# Searching among films that contain tantalum for a chosen density of states near the Fermi level

Suppose we need a crystal with a density of states near the Fermi level of 0.40 states/eV per atom, within 0.02 states/eV per atom, and we have 15 films that contain tantalum to choose from. The density of states near the Fermi level is calculated with PBE in the unnamed plane-wave code, one candidate at a time. The mean nearest-neighbour distance of each candidate is already known from earlier calculations, and the table below lists it.

| candidate | crystal structure | film | mean nearest-neighbour distance (Å) |
|---|---|---|---|
| TaNb2CN2(010) | Imm2 | 4.4 Å | 2.136 |
| Ta6C2N(11-20) | P312 | 10.8 Å | 2.120 |
| Ta2Nb4C3(110) | C2/m | 9.2 Å | 2.135 |
| Ta2NbO6(10-10) | P-3m1 | 9.4 Å | 1.995 |
| TaW2N3(11-20) | P-6m2 | 7.3 Å | 2.125 |
| Ta3V2WC6(11-20) | – | 9 Å, W at the surface | 2.108 |
| TaW2(001) | Fmmm | 6.8 Å | 2.766 |
| Ta3Nb3Si2C4(10-10) | – | 8 Å, Si at the surface | 2.280 |
| TiTa2NbC4(11-20) | R3m | 4.7 Å | 2.153 |
| ZrTi2TaSi4(010) | – | 14 Å, Ta at the surface | 2.518 |
| TaN(11-20) | – | 10 Å, Ta at the surface | 2.172 |
| Sc2Ta2GaAs(110) | F222 | 4.5 Å | 2.718 |
| ZrTa3C4(010) | P2_1/m | 4.8 Å | 2.179 |
| Ta5Nb10P6N9(10-10) | – | 7 Å, P at the surface | 2.265 |
| HfTaC2(11-20) | R-3m | 8.0 Å | 2.176 |

A helpful pattern comes from earlier results for films that contain tantalum: when the mean nearest-neighbour distance is larger, the density of states near the Fermi level is mostly higher too. We use this to decide where to look.

We begin with TaW2(001), whose density of states near the Fermi level comes out as 0.92 states/eV per atom.

Since the result is too high, the next candidate should have a smaller mean nearest-neighbour distance. TaW2N3(11-20), at 2.125 Å, gives 0.45 states/eV per atom.

Estimate by straight line: mean nearest-neighbour distance ≈ 2.057 Å. Next Ta3V2WC6(11-20) (2.108 Å): 0.45 states/eV per atom.

This is too high, so we next try a crystal with a smaller mean nearest-neighbour distance: Ta2NbO6(10-10), whose mean nearest-neighbour distance is 1.995 Å. It gives 0.39 states/eV per atom.

So this is the crystal we were looking for, with a result close enough to 0.40 states/eV per atom. The search took four runs.